Screening crystals of space group P6_3mc that contain phosphorus by minimum direct gap

Which of 8 crystals of space group P6_3mc that contain phosphorus has a minimum direct gap of 0.46 eV, within 0.02 eV? We calculate the minimum direct gap for one candidate at a time with LDA in GPAW 26.7.0.

The mean atomic mass is already known for each candidate.

```
candidate  mean atomic mass (u)
K5AuBiP                    79.1
In3AsP2                    80.2
Ga4SbP3                    61.7
K5AuSbP                    68.1
NaSnP                      57.6
NaMgP                      26.1
KSnP                       62.9
Ga3As2P                    65.0
```

A guide for crystals of space group P6_3mc that contain phosphorus: when the mean atomic mass is higher, the minimum direct gap is mostly smaller. Earlier results show this.

First comes Ga3As2P, with a result of 0.75 eV.

That is too high. So we take a crystal with a higher mean atomic mass: In3AsP2, at 80.2 u. It gives 0.25 eV.

A straight line through the last two results puts the target at a mean atomic mass of about 73.8 u. The closest remaining candidate is K5AuBiP, at 79.1 u. It gives 0.47 eV.

That matches the target of 0.46 eV. The search ends here.